The aim is the pressure that brings the lattice parameter c of BaSrZr2O6 (R3m) to 14.19 Å, within 0.02 Å. Calculations with MACE-MPA-0 in MACE answer this. Runs exist for 0, 5, 10, 15 and 20 GPa and for no other setting.

A first run at 5 GPa gives 14.52 Å. Because pressure usually shortens the lattice parameters, a value that is too high calls for 10 GPa. This gives 14.36 Å. From a straight line through the last two results, the target lies at about 15.3 GPa. We run at 15 GPa, the nearest setting available, and obtain 14.25 Å. A linear estimate from the last two runs puts the target at about 17.7 GPa. The nearest setting available is 20 GPa, which gives 14.14 Å. No setting meets the tolerance. The target 14.19 Å lies between the results for the neighbouring settings 15 GPa and 20 GPa, and neither is close enough. The closest is 20 GPa, with 14.14 Å. Linear interpolation reaches the target at about 17.7 GPa.